# Finding the biaxial strain in its plane that gives HfTeSe (single layer) the wanted mean nearest-neighbour distance

At which biaxial strain in its plane does the mean nearest-neighbour distance of HfTeSe (single layer) come to 2.791 Å, within 0.002 Å? Calculations with PBE in GPAW answer this. Only the settings 0, +1.2, +2.4 and +4.8 % can be used for the calculations.

A first run at +2.4 % gives 2.771 Å.

The value so far is too low. Since stretching a crystal usually moves its atoms apart, the next run moves to +4.8 %, which gives 2.791 Å.

This is within the tolerance, so the search ends here after two runs.